Finding the biaxial strain in the (001) plane that gives ZrHfO4 (P-4m2) a chosen density

At which biaxial strain in the (001) plane does ZrHfO4 (P-4m2) reach a density of 7.839 g/cm³, within 0.030 g/cm³? We determine this by PBEsol calculations with VASP 6.6.1. For this question, only the settings 0, +1.5, +3 and +4.5 % are open to us in the runs.

The starting point is 0 %, with a result of 8.440 g/cm³. Known from physics: stretching a crystal usually lowers its density. With the current value too high, the search moves to +1.5 % and obtains 8.240 g/cm³.

Drawing a straight line through the last two results, we expect the target near +4.5 %. The closest setting we can use is +4.5 %. It gives 7.841 g/cm³. That is close enough to the target, and no further run is needed.